On the choice of biaxial strain in the (100) plane for a specified volume per atom in SnGeSiC (Cm)

Calculations with LDA, carried out in SIESTA, are used to find the biaxial strain in the (100) plane at which SnGeSiC (Cm) has a volume per atom of 18.77 Å³, to within 0.03 Å³. At settings other than -0.75, 0, +0.75 and +1.5 %, no runs could be done.

The first run, at 0 %, gives 18.35 Å³.

The current result is too low, and stretching a crystal usually gives it more volume. This fixes the side on which the next setting is chosen. At +0.75 % the calculation gives 18.56 Å³.

A linear estimate from the last two results places the target near +1.50 %. The run is made at +1.5 %, the closest available setting, and yields 18.76 Å³.

With this value the tolerance is met, and the search is complete.